Screening crystals that contain selenium for a target effective hole mass

Which of 15 crystals that contain selenium has an effective hole mass of 0.23 mₑ within 0.03 mₑ? Effective hole mass is calculated one candidate at a time with rev-vdW-DF2 in CP2K. Geometries come from a relaxation with PBE+D3(BJ).

Each candidate's band gap is already known from earlier calculations:

| candidate | structure | band gap (eV) |
|---|---|---|
| ZrHfSn2Se2S6 | P3m1 | 0.369 |
| HfSn3SeS7 | P3m1 | 0.624 |
| ZrHf2Se2S4 | C2/m | 0.564 |
| ScSb3Te3Se3 | R3m | 0.342 |
| W3MoTe4Se4 | Pmm2 | 0.700 |
| W2Mo2SeS7 | Cm | 0.775 |
| In3Se2S | Cm | 0.326 |
| Cu2WSe2S2 | Fmm2 | 1.183 |
| W2MoSe2S4 | Cm | 0.790 |
| ZrHf2Se4S2 | Cm | 0.374 |
| Mo5Te3Se7 | Cm | 0.678 |
| WMoSe2S2 | Pm | 0.703 |
| ZnSnSe2 | R3m | 0.410 |
| W4SeS7 | Pm | 0.816 |
| Hf3Se5S | Cm | 0.482 |

Earlier results for crystals that contain selenium show that a larger band gap mostly goes with a larger effective hole mass. This guides the choice of candidates.

1. For ScSb3Te3Se3, the first candidate, effective hole mass is 0.10 mₑ.
2. Since the result falls short, the next pick has a larger band gap: ZnSnSe2 at 0.410 eV, yielding 0.25 mₑ.

This crystal is the one looked for, and the search ends here.